**Matching a target mean nearest-neighbour distance within crystals that contain germanium**

Among 10 crystals that contain germanium, I look for one whose mean nearest-neighbour distance is 2.695 Å within 0.030 Å. Each candidate gets its own PET-OMat-S calculation in UPET. Below, each candidate is listed with its mean atomic mass, which I already have.

```
candidate          mean atomic mass (u)
CdGeB2C (Pmn2_1)                  43.73
CeAg2Ge2 (I4/mmm)                100.22
Si14GeSn (P-4m2)                  36.53
Ca3LaGe8 (P-4m2)                  70.02
Si3Ge (C2/m)                      39.22
Ni2SiGe (Pmm2)                    54.53
Si2GeC3 (I-4m2)                   27.47
Hf2GeSn (R3m)                    137.08
CeCuAgGe2 (I-4m2)                 91.36
Si3Ge4Sn (Pmm2)                   61.69
```

I choose the next candidate using a trend seen earlier for crystals that contain germanium: where the mean atomic mass is higher, the mean nearest-neighbour distance is mostly larger as well.

The search begins with Ni2SiGe. Its mean nearest-neighbour distance is 2.359 Å. The result is below the target. Next is CeCuAgGe2, with a higher mean atomic mass of 91.36 u, which gives 2.661 Å. A linear estimate from the last two results gives a mean atomic mass of roughly 95.51 u. The closest remaining candidate is CeAg2Ge2 (100.22 u), which yields 2.706 Å. That matches the target of 2.695 Å within the tolerance, and I stop after three runs.